# Which biaxial strain in the (001) plane yields the wanted volume per atom in Al3Pt5 (Pbam)

The goal is the biaxial strain in the (001) plane at which Al3Pt5 (Pbam) has a volume per atom of 14.21 Å³, to within 0.03 Å³. Each run uses MEAM in LAMMPS. The available settings are -2.4, -1.2, 0, +1.2 and +2.4 %. No others can be computed.

Start at 0 %. This gives 14.35 Å³. So far the result is too high. We know that stretching a crystal usually gives it more volume. That points to −2.4 %, which gives 14.04 Å³. The linear estimate from the last two runs is about −1.1 %. We take −1.2 %, the nearest available, and obtain 14.20 Å³. Close enough to the target of 14.21 Å³. The search ends after three runs.